Among 12 crystals of four elements, which one has a formation energy of -1.492 eV/atom (within 0.060 eV/atom)? We compute candidates singly with PBEsol in SIESTA.

For each candidate, the table gives the mean nearest-neighbour distance known from earlier calculations.

\begin{tabular}{lr}
\hline
candidate & mean nearest-neighbour distance (Å) \\
\hline
ZrNi3Si3Ge (Pm) & 2.3430 \\
ZnCdNiO3 (Imm2) & 1.9922 \\
LuMgAlO4 (I4mm) & 1.8692 \\
InCuSn2O6 (R3) & 2.0673 \\
Ti2NbVSi4 (Pmm2) & 2.5549 \\
Zr2V2C3N (R-3m) & 2.1805 \\
Ti3Ta2CN4 (Cm) & 2.1492 \\
Na2CoSiO4 (C2/m) & 1.9739 \\
Ge2SnTeSe2 (Imm2) & 2.8016 \\
In2CdSe3S (P1) & 2.5573 \\
ScInBi2O6 (R-3) & 2.1757 \\
Zn2CdWO6 (Imm2) & 1.9378 \\
\hline
\end{tabular}

For crystals of four elements, earlier results link a larger mean nearest-neighbour distance mostly to a higher formation energy. We pick candidates with this in mind.

The search begins with Ti3Ta2CN4 and obtains -1.410 eV/atom.

Since the value is too high, we choose InCuSn2O6, with a smaller mean nearest-neighbour distance of 2.0673 Å, and obtain -1.470 eV/atom.

The result satisfies the target -1.492 eV/atom, so the search ends here. It takes two runs.